I ran LDA in SIESTA to find the biaxial strain in the (0001) plane at which W3MoTe2Se6 (P3m1) reaches a density of 9.35 g/cm³. The tolerance was 0.02 g/cm³. Any run would have to use one of -1.5, -0.75, 0, +0.75 and +1.5 %.

I started at 0 %. That gives 9.23 g/cm³. Right now the value is too low. Since stretching a crystal usually lowers its density, I moved to −0.75 %. The value there is 9.34 g/cm³. That result meets the target within the tolerance. No further runs are needed.